Using PET-MAD-S 1.6 in UPET, we look for the pressure at which SiGe2Pb (P3m1) reaches a volume per atom of 25.75 Å³, allowing a deviation of 0.10 Å³. It is worth keeping in mind that the runs are limited to a fixed set of settings, namely 0, 1.5, 3, 4.5 and 6 GPa.

A first calculation at 3 GPa yields 25.12 Å³. Our current result is too low. We know from physics that pressure lowers the volume per atom. This points to 0 GPa as the next setting, and the calculation gives 26.38 Å³.

A straight line through the last two runs reaches the target at about 1.5 GPa. The nearest setting available is 1.5 GPa, which gives 25.71 Å³. This agrees with the target within the tolerance, which concludes the search.